Calculations with rMS-RPBEl in VASP, made for one candidate at a time, are used to identify which of 9 crystals that contain arsenic has a volume per atom of 20.61 Å³, within 0.30 Å³.

The table below gives the mean atomic mass of each candidate, which is available in advance.

| candidate | structure | mean atomic mass (u) |
|---|---|---|
| AsTe2 | CdI2 type | 110.0 |
| In3AgAs2Se2 | P-4m2 | 95.0 |
| CdSiAs2 | I-42d | 72.6 |
| InAs | wurtzite | 94.9 |
| YAs | CsCl type | 81.9 |
| SiSnAs2 | I-42d | 74.2 |
| CaCuAs | P-62m | 59.5 |
| Ga2BiAs | P-4m2 | 105.8 |
| Al3AgAs2Se2 | P-4m2 | 62.1 |

Among crystals that contain arsenic, a higher mean atomic mass has mostly gone with a larger volume per atom in earlier results. The choice of candidate follows this.

First in line is InAs. Its calculated volume per atom is 29.20 Å³. Too high a result leads to CaCuAs (P-62m), a candidate with a lower mean atomic mass (59.5 u). The calculation gives 19.27 Å³. Joining the last two results by a straight line gives a mean atomic mass of roughly 64.3 u for the target. With a mean atomic mass of 62.1 u, Al3AgAs2Se2 is the closest of those left, and its result is 24.35 Å³. The search ended without a match. Based on the results gathered and the rule that guided the search, the wanted crystal was expected to have a mean atomic mass between 59.5 u and 62.1 u, yet none of the untried candidates fell within that range. The closest result was that of CaCuAs (P-62m), at 19.27 Å³.